This page records a search among 11 crystals that contain calcium for a band gap of 3.34 eV, within 0.10 eV. Each candidate is calculated in turn with PBE in VASP 6.6.1.

From earlier calculations, the following values of formation energy are available for the candidates:

```
candidate	structure	formation energy (eV/atom)
CaY6Au	P-6m2	0.0117
Ca2NbAlS6	R3	-1.3605
SrCaZr2O6	Pmm2	-3.2467
Ca2ZnBi2	Ibam	-0.6317
CaCd3C4O12	P-1	-1.5854
CaHfTe3	Pnma	-1.0592
CaMg3F8	Pm-3m	-3.4842
CaO	rock salt	-2.9673
Ca2ZrSnO6	P4/mmm	-2.6216
SrCaZr2O6	Amm2	-3.2396
BaCa3Ti4O12	Im-3m	-3.0897
```

For crystals that contain calcium, earlier results indicate that the band gap is mostly smaller when the formation energy is higher. This trend was applied when selecting candidates. The search is started with Ca2ZrSnO6. Its band gap is found to be 2.54 eV. Too low a value is found, so the search moves to a lower formation energy. For BaCa3Ti4O12, with −3.0897 eV/atom, 1.81 eV is obtained. The rule of thumb is not followed by BaCa3Ti4O12, whose result lies further from the target. Other factors than the formation energy must play a part, and the search is continued. With the result below the target, SrCaZr2O6 (Pmm2) is calculated next, as its formation energy of −3.2467 eV/atom is lower. This yields 3.36 eV. This crystal is therefore the one that was sought, and the search ends after three runs.